The pressure at which NiRuSi4 (R-3m) reaches a target density

At which pressure does the density of NiRuSi4 (R-3m) come to 5.443 g/cm³, within 0.010 g/cm³? We determine this with PET-OMat-S in UPET. Only the settings 0, 1.5, 3, 4.5 and 6 GPa are open to calculation.

The search begins at 4.5 GPa, where the result is 5.402 g/cm³. The value so far is too low. Since pressure raises the density, the next run moves to 6 GPa, which gives 5.446 g/cm³. The result meets the target within the tolerance, and the search stops after two runs. For exactly 5.443 g/cm³, interpolation between the runs suggests about 5.90 GPa.